This experiment searches 13 crystals of space group Imm2 for a Young's modulus of 106.6 GPa, with a tolerance of 10.0 GPa. The Young's modulus of each candidate is obtained separately with MACE-MPA-0 in MACE. The table below lists the volume per atom of each candidate, taken from earlier calculations.

| candidate | volume per atom (Å³) |
|---|---|
| Zr4Hf2TiNbO16 | 12.73 |
| In3SbN2 | 20.61 |
| ZrHfTiN3 | 11.27 |
| CoPt | 13.55 |
| AlGaTlP3 | 22.88 |
| GaB2P3 | 13.98 |
| HfSiGeSnO8 | 10.67 |
| NbIrRu2O8 | 11.34 |
| Ti3Nb2C2N3 | 10.33 |
| CdHg2Se2S | 29.43 |
| EuAlPtGe2 | 20.31 |
| ScTaV2Re2 | 16.26 |
| CoNiPtSi6 | 14.19 |

Earlier work on crystals of space group Imm2 shows that a larger volume per atom is mostly found together with a lower Young's modulus, and this is used to direct the search.

First to be calculated is CdHg2Se2S, with 35.4 GPa.

Below target. Next: AlGaTlP3, smaller volume per atom (22.88 Å³). Result: 86.8 GPa.

Joining the two latest results by a straight line places the target near a volume per atom of 20.36 Å³. EuAlPtGe2, with 20.31 Å³, is the nearest remaining candidate and yields 100.5 GPa.

The result matches the target of 106.6 GPa, so this crystal is the one looked for, found after three runs.